**Searching among films that contain manganese for a chosen maximum atomic spin moment**

Among 8 films that contain manganese, we look for one with a maximum atomic spin moment of 2.6 μB, within 0.1 μB. The maximum atomic spin moment is calculated for one candidate at a time with LDA in SIESTA 5.4.2. Previous calculations have established the mean nearest-neighbour distance of every candidate. These values are collected in the following table.

| candidate | crystal structure | film | mean nearest-neighbour distance (Å) |
|---|---|---|---|
| MnFe2Co3(010) | – | 12 Å, Mn at the surface | 2.358 |
| MnNiSb(110) | half-Heusler | 4.1 Å | 2.366 |
| MnFe(110) | CsCl type | 5.9 Å | 2.324 |
| CaMnO3(100) | Pnma | 10.6 Å | 1.902 |
| MnPtSb(110) | half-Heusler | 6.6 Å | 2.584 |
| MnAu2(001) | I4/mmm | 8.7 Å | 2.707 |
| Mn2Fe3Ni5(110) | – | 9 Å, Mn at the surface | 2.410 |
| MnZn2Ni3(110) | – | 12 Å, Mn at the surface | 2.408 |

The choice of candidates is guided by what earlier results show for films that contain manganese: a larger mean nearest-neighbour distance usually comes with a larger maximum atomic spin moment. Starting with Mn2Fe3Ni5(110), we find a maximum atomic spin moment of 3.7 μB. To bring the value down toward the target, we take CaMnO3(100), with a smaller mean nearest-neighbour distance of 1.902 Å. Its result is 2.6 μB. The target of 2.6 μB has now been reached closely enough, and this crystal ends the search after two runs.